From 10 crystals that contain sulfur, a crystal is to be identified whose bulk modulus is 51.69 GPa, within 3.00 GPa. The bulk modulus is obtained one candidate at a time from PBE calculations in the unnamed plane-wave code.

For each candidate, the volume per atom has already been calculated. The values are as follows.

```json
[
  {"candidate": "BeCd2Se2S (I-4m2)", "volume per atom (Å³)": 23.9},
  {"candidate": "NbCu3Se3S (R3m)", "volume per atom (Å³)": 22.8},
  {"candidate": "WSO6 (P4/mmm)", "volume per atom (Å³)": 12.4},
  {"candidate": "Sn2SeS (P4/mmm)", "volume per atom (Å³)": 26.5},
  {"candidate": "Pb4TeSeSO (P2/m)", "volume per atom (Å³)": 28.2},
  {"candidate": "Nb2S5 (I4/mmm)", "volume per atom (Å³)": 34.7},
  {"candidate": "BaHfSO2 (P4/mmm)", "volume per atom (Å³)": 18.4},
  {"candidate": "GaInS3 (R-3)", "volume per atom (Å³)": 20.8},
  {"candidate": "LaZnSbS (P4/nmm)", "volume per atom (Å³)": 25.7},
  {"candidate": "NbAu3SeS3 (R3m)", "volume per atom (Å³)": 27.0}
]
```

Among crystals that contain sulfur, the bulk modulus has in earlier results mostly fallen as the volume per atom rises, and the search is guided accordingly.

1. The first candidate is WSO6, whose bulk modulus comes out as 159.74 GPa.
2. The result lies above the target. The next choice is therefore Pb4TeSeSO, whose volume per atom of 28.2 Å³ is larger. Its result is 36.98 GPa.
3. The last two results suggest, by a linear estimate, a volume per atom of about 26.3 Å³. Sn2SeS is closest among those left, at 26.5 Å³. It yields 50.73 GPa.

This lies within the tolerance, and the crystal is accordingly the one sought.